## Screening crystals of space group Cm by effective electron mass

Among 9 crystals of space group Cm, which one reaches an effective electron mass of 0.322 mₑ, within 0.010 mₑ? Calculations with r2SCAN in VASP go through them one at a time. Each candidate's band gap is available from earlier work, summarised here:

| candidate | band gap (eV) |
|---|---|
| Zn6Al3GaO12 | 2.07 |
| Zn3HgTe3Se | 0.74 |
| Y2HfSiO7 | 5.23 |
| Al3B5N8 | 3.84 |
| ZnCd4HgTe3Se3 | 0.52 |
| Y4AlGaN6 | 2.13 |
| Al3Ga3Sb2As4 | 1.04 |
| MgZnCd2Se4 | 1.57 |
| Al2InBiP2 | 0.90 |

Earlier results for crystals of space group Cm show that those with a larger band gap mostly have a larger effective electron mass, which helps guide the choice.

First up is Zn3HgTe3Se, which gives 0.084 mₑ.

Below target. Next is Al3B5N8, chosen for its larger band gap (3.84 eV), and it gives 0.401 mₑ.

That is too high, so a crystal with a smaller band gap is next: Y4AlGaN6, whose band gap is 2.13 eV. It gives 0.308 mₑ.

The results so far, together with the search rule, narrow the wanted band gap to between 2.13 eV and 3.84 eV. Unfortunately, no candidate left to try falls there, so the search ends here. The closest value we saw was 0.308 mₑ, for Y4AlGaN6.